Exercise: at which pressure does the mean nearest-neighbour distance of ZrHf4N5 (R-3m) reach 2.2288 Å, within 0.0020 Å? We answer this with PBEsol calculations in VASP 6.6.1. Consider only 0, 5, 10 and 15 GPa, since runs at any other setting are not possible here.

We begin at 0 GPa and obtain 2.2412 Å.

With the value too high, the next setting is chosen on the side indicated by the fact that pressure usually brings the atoms closer together. This is 5 GPa, and the result is 2.2292 Å. Since this agrees with the target 2.2288 Å within the tolerance, the search stops here.